Let's search 12 crystals of three elements for one whose minimum optical phonon frequency comes to 45.8 cm⁻¹, within 3.0 cm⁻¹, calculating one candidate at a time with MACE-MPA-0 in MACE. Earlier calculations have the bulk modulus for all the candidates, listed below.

| candidate | structure | bulk modulus (GPa) |
|---|---|---|
| Cu3Pd3Sn2 | P-6m2 | 113.75 |
| SiGeSn2 | C2/m | 53.76 |
| Fe2Co2N | P4/mmm | 210.76 |
| Hf2In2O7 | C2/m | 101.53 |
| Ir2RuSi6 | P-3m1 | 180.53 |
| PdPtS2 | P2/m | 109.72 |
| LuSc2N3 | Immm | 192.85 |
| CdNiO2 | Fd-3m | 173.55 |
| Al2CuAg | P4/mmm | 98.02 |
| NbRuO4 | P2_1/c | 206.69 |
| Ni2SiGe | P2_1/c | 147.75 |
| Zn2TeSe | P2 | 58.29 |

Because earlier results for crystals of three elements show a higher bulk modulus mostly paired with a higher minimum optical phonon frequency, the bulk modulus guides which candidate to try.

Starting with Fe2Co2N, we get a minimum optical phonon frequency of 94.1 cm⁻¹.

That is too high, so a crystal with a lower bulk modulus comes next: Ni2SiGe, with a bulk modulus of 147.75 GPa. It gives 96.1 cm⁻¹.

That didn't go as expected. With Ni2SiGe we landed further from the target, so clearly the bulk modulus isn't all that matters. Since the value is too high, the next choice is Hf2In2O7, with a lower bulk modulus of 101.53 GPa. The calculation returns 45.5 cm⁻¹.

This is the crystal that meets 45.8 cm⁻¹, and we stop.